Screening point defects in crystals that contain beryllium by change in volume per atom

Candidates from a set of 10 point defects in crystals that contain beryllium are calculated one at a time with PET-OMat-S+D3(BJ) in UPET 0.3.1, until one shows a change in volume per atom of 2.06 % within 0.10 %. The following table gives the distance to the site's neighbours of each candidate as obtained in earlier calculations.

| candidate | crystal structure | defect | mean distance to neighbours (Å) |
|---|---|---|---|
| SrBe3O4 | P-62c | Ba-doped, cell of 48 atoms | 2.91 |
| BeBr2 | Ibam | Se-doped, cell of 30 atoms | 2.17 |
| BeCdTeSe | P3m1 | 25% Sb | 2.36 |
| BeI2 | Ibam | Cu-doped, cell of 30 atoms | 2.59 |
| BeS | zinc blende | 6.25% As | 2.16 |
| BeTe | wurtzite | 25% Bi | 2.53 |
| ZnBe3O4 | I-42m | Li-doped, +0.5% biaxial strain in the (001) plane, cell of 40 atoms | 1.85 |
| BeO | P4_2/mnm | Ga-doped, cell of 32 atoms | 1.84 |
| BeSiN2 | Pna2_1 | Se-doped, cell of 64 atoms | 2.12 |
| Be3HgS4 | Cm | 8.33% Ga | 2.30 |

In earlier results for point defects in crystals that contain beryllium, the change in volume per atom is mostly smaller where the distance to the site's neighbours is larger. This guides which candidate we examine next. The search begins with BeCdTeSe with 25% Sb, which yields 2.20 %. Since the result is too high, the next candidate has a larger distance to the site's neighbours. For BeTe with 25% Bi (2.53 Å), we obtain 2.09 %. This meets the target: BeTe with 25% Bi gives 2.09 %, and the search takes two runs.